On the biaxial strain in the (010) plane at which Ni2Ir2SiGe3 (Pm) attains a set volume per atom

The search concerns Ni2Ir2SiGe3 (Pm): which biaxial strain in the (010) plane gives a volume per atom of 14.192 Å³, within 0.020 Å³? It is carried out with PET-MAD-S 1.6 in UPET. Runs are restricted to the settings -1.5, 0, +1.5 and +3 %.

At +3 %, the first result is 14.643 Å³.

So far the result is too high. It is known that stretching a crystal usually gives it more volume. The next setting was therefore 0 %, which gave 14.359 Å³.

The last two runs, joined by a straight line, point to about -1.8 %. At -1.5 %, the nearest available, 14.181 Å³ is obtained.

The target of 14.192 Å³ is met within the tolerance. The search is complete after three runs.